We ask at which strain along [001] under uniaxial stress the band gap of PbS (rock salt) reaches 0.65 eV within 0.01 eV, and answer this with G0W0@PBE calculations in VASP. The calculations start from structures relaxed with PBEsol. We compute this quantity only at -1.5, -0.75, 0, +0.75 and +1.5 %.

The search begins at −0.75 %, which yields 0.60 eV. This is too low, and a single run does not show which way to go, so we add a second run at −1.5 %, which gives 0.56 eV.

From a linear estimate, the target lies at about +0.19 %. The nearest setting we can use is 0 %, and it yields 0.62 eV. A linear estimate from the last two runs puts the target near +0.75 %, so we run at +0.75 %, the closest available setting, and obtain 0.65 eV. The result meets the tolerance, and no further runs are needed.